Goal: find the biaxial strain in the (0001) plane that brings the mean nearest-neighbour distance of GaInSbAs (R3m) to 2.6539 Å, give or take 0.0020 Å. Method: PBE+D3(BJ), code: VASP. Calculations can be done at 0, +1.2, +2.4 and +3.6 %, and at no other setting.

Starting point: 0 %, which gives 2.6176 Å. The current result is too low. It helps to recall that stretching a crystal usually moves its atoms apart. Following that, we moved to +2.4 %, with a result of 2.6448 Å. From the last two runs, a straight line predicts the target at roughly +3.2 %. The nearest setting on offer is +3.6 %. It yields 2.6540 Å. That meets the target of 2.6539 Å within the tolerance, so no further runs are needed.